At which biaxial strain in the (001) plane does the volume per atom of Cs2YAgCl6 (Fm-3m) come to 29.853 Å³, within 0.060 Å³? We answer this with PET-OMAD-S runs in UPET. The only settings we can calculate are -2, -1, 0, +1 and +2 %.

We begin with 0 %, which yields 29.519 Å³. The current value is too low. Because stretching a crystal usually gives it more volume, the search continues with +2 % and gets 30.157 Å³.

From the last two runs a straight line gives roughly +1.0 %. We take +1 % as the nearest setting. Result: 29.822 Å³. The result falls within the tolerance, and the search ends.

Here are the runs from this entry, in the order they ran.

```
strain (%)  volume per atom (Å³)
0                         29.519
2                         30.157
1                         29.822
```